**Finding the biaxial strain in the (0001) plane at which GaN (wurtzite) reached a chosen strain normal to the plane**

This search looked for the biaxial strain in the (0001) plane that gave GaN (wurtzite) a strain normal to the plane of 0.8 %, within 0.1 %. The strain normal to the plane was calculated with PBEsol, using VASP. Calculations could be done only for the settings -2, -1, +1 and +2 %, and no values between or beyond these were available.

The first setting tried was -2 %, and the result was 1.0 %. At this point the value was too high. From physics, a crystal that is stretched in a plane usually gets thinner across it. Following this, -1 % was run next and gave 0.5 %. The search ended without a suitable setting. The target of 0.8 % lay between the results for -2 % and -1 %, which are neighbouring settings, but neither result was within the tolerance. The closer one was -2 %, with 1.0 %, and a straight line between the two results reached the target at about -1.6 %.